The aim is a crystal with an effective electron mass of 0.24 mₑ, within 0.01 mₑ, chosen from 9 crystals that contain magnesium. Candidates are calculated one by one with LAK in VASP.

From earlier calculations I already know the minimum direct gap of each candidate:

\begin{tabular}{lr}
\hline
candidate & minimum direct gap (eV) \\
\hline
MgZnSe2 (P-4m2) & 2.75 \\
CsMgBr3 (P6\_3/mmc) & 5.09 \\
MgZn3Te4 (Pmm2) & 1.99 \\
MgZn3S4 (Pmm2) & 3.28 \\
MgGe2TeO6 (Fm-3m) & 2.59 \\
SrMgS2 (R-3m) & 4.21 \\
MgZn3O4 (Pmm2) & 1.87 \\
MgZn3Se4 (Pmm2) & 2.44 \\
Mg2P2O7 (C2/m) & 6.66 \\
\hline
\end{tabular}

Within crystals that contain magnesium, earlier results point to a trend: the minimum direct gap and the effective electron mass mostly increase together. I choose the next candidate with this in mind. To begin, I calculate MgZn3Te4 and obtain an effective electron mass of 0.14 mₑ. Since the value lies below the target, I choose a crystal with a larger minimum direct gap. This is MgZn3S4 (3.28 eV), which gives 0.24 mₑ. This is near enough to 0.24 mₑ, and I take this crystal as the one sought.